Using AM05 in SIESTA 5.4.2, candidates from 11 crystals of three elements are calculated one after another until one has a mean nearest-neighbour distance of 2.05 Å, within 0.03 Å. Each candidate's mean atomic mass is known beforehand, as listed below.

```
candidate	structure	mean atomic mass (u)
Pt2SeO	P4/mmm	121
TaNb3N4	C2	64
GaNi3N	Pm-3m	52
MgZnO2	R3m	30
ZnGeN2	R3m	42
Ca4IBr7	Cm	71
Cd2TeS	P-4m2	96
MnZnSe2	P3m1	70
Mg2Zn3Se5	R3m	64
Hg2TeSe	P-4m2	152
Mg2SnO4	Imma	33
```

Among crystals of three elements, a higher mean atomic mass has mostly gone with a larger mean nearest-neighbour distance in earlier results, and the choice follows this. Calculated first, MnZnSe2 has a mean nearest-neighbour distance of 2.49 Å. Too high. Next comes MgZnO2, with a lower mean atomic mass of 30 u, giving 1.98 Å. A linear estimate gives a mean atomic mass of about 35 u. The closest remaining candidate is Mg2SnO4, at 33 u, with 2.04 Å. This crystal is the one looked for, found after three runs.